### The strain along [010] under uniaxial stress at which Hf3VAlSi3 (Pm) reaches a target volume per atom

We look for the strain along [010] under uniaxial stress at which the volume per atom of Hf3VAlSi3 (Pm) reaches 16.452 Å³ within 0.010 Å³, and answer this with PBEsol calculations in VASP. The available settings are 0, +1.2, +2.4 and +3.6 %, and no others.

Our first run uses 0 % and returns 16.244 Å³. The current result is too low. It is known that stretching a crystal usually gives it more volume. The search accordingly steps to +2.4 %, where the value becomes 16.384 Å³. Drawing a straight line through the last two results, we expect the target at about +3.6 %. The nearest setting, +3.6 %, yields 16.459 Å³. The result meets the target within the tolerance, and the search stops after three runs.